**Searching among crystals that contain molybdenum for a target density of states near the Fermi level**

Among 9 crystals that contain molybdenum, we search for one with a density of states near the Fermi level of 1.537 states/eV per atom within 0.040 states/eV per atom, calculating each candidate separately with r2SCAN+SOC in the unnamed code. Earlier calculations give the following values of mean nearest-neighbour distance for the candidates.

| candidate | structure | mean nearest-neighbour distance (Å) |
|---|---|---|
| V2Mo | I4/mmm | 2.62 |
| Hf2Mo | I4/mmm | 2.84 |
| Nb2Mo | I4/mmm | 2.78 |
| TiMoSi4 | F222 | 2.50 |
| ZrMo3CN3 | P3m1 | 2.18 |
| Ti2Mo | I4/mmm | 2.69 |
| MoSiC2 | R3m | 1.93 |
| NbMo3CN3 | P3m1 | 2.18 |
| RuMo | P-3m1 | 2.68 |

Among crystals that contain molybdenum, a larger mean nearest-neighbour distance has mostly come with a higher density of states near the Fermi level in earlier results. The search used this to decide which candidate to try.

For the first candidate, MoSiC2, the result is 0.359 states/eV per atom. The result is below the target, so we choose a crystal with a larger mean nearest-neighbour distance, namely Ti2Mo (2.69 Å). It gives 1.535 states/eV per atom. This crystal meets the target within the tolerance, which ended the search after two runs.